**Pressure needed for a given lattice parameter c in Ti3Nb2N5 (R-3m)**

Calculations with LDA, run in VASP, were used to find the pressure that brings the lattice parameter c of Ti3Nb2N5 (R-3m) to 36.7887 Å, allowing a deviation of 0.0200 Å. For this question the available runs cover 0, 3, 6 and 12 GPa only.

The opening run is made at 6 GPa and comes out at 36.9897 Å. Given that pressure usually shortens the lattice parameters, a result that is too high calls for a move toward 12 GPa. The run there gives 36.7944 Å. This result lies within the tolerance, and the search ends.